## Matching a set maximum zone-centre phonon frequency without LO shift: survey of crystals of three elements

Which of 16 crystals of three elements has a maximum zone-centre phonon frequency without LO shift of 715.38 cm⁻¹, within 30.00 cm⁻¹? Candidates are calculated one by one, using MACE-MPA-0 in MACE.

The mean nearest-neighbour distance of each candidate is known from earlier calculations and is listed below.

| candidate | mean nearest-neighbour distance (Å) |
|---|---|
| CrMo2N3 (R-3c) | 2.107 |
| Sr3GaO (Pm-3m) | 2.779 |
| HfGeO4 (P321) | 1.836 |
| YZr2V (P3m1) | 2.957 |
| Zn2HgS3 (P3m1) | 2.403 |
| HgPbTe2 (R-3m) | 3.143 |
| CoNi3Pd4 (R3m) | 2.579 |
| VCo4Si10 (I4/mmm) | 2.331 |
| Cu9Pt2Rh (P4/mmm) | 2.626 |
| FeNiSi4 (R-3m) | 2.325 |
| TiMoH (Cm) | 1.853 |
| Ta3GeO8 (I-42m) | 1.982 |
| Hf3TiC4 (Pm-3m) | 2.298 |
| Er2ZnSi (P4/mmm) | 3.027 |
| MgTiN2 (I-42d) | 1.981 |
| Pd3Pt3Sb2 (I-4m2) | 2.815 |

Earlier results for crystals of three elements show that those with a larger mean nearest-neighbour distance mostly have a lower maximum zone-centre phonon frequency without LO shift. This guides the choice of candidates.

1. We began with CoNi3Pd4, which gives 259.72 cm⁻¹.
2. This is below the target, so a crystal with a smaller mean nearest-neighbour distance was chosen next: CrMo2N3, whose mean nearest-neighbour distance is 2.107 Å. It gives 622.84 cm⁻¹.
3. The last two results, joined by a straight line, point to a mean nearest-neighbour distance of about 1.987 Å. Ta3GeO8, with 1.982 Å, is the closest remaining candidate and gives 729.49 cm⁻¹.

That identifies the crystal sought. The search is complete after three runs.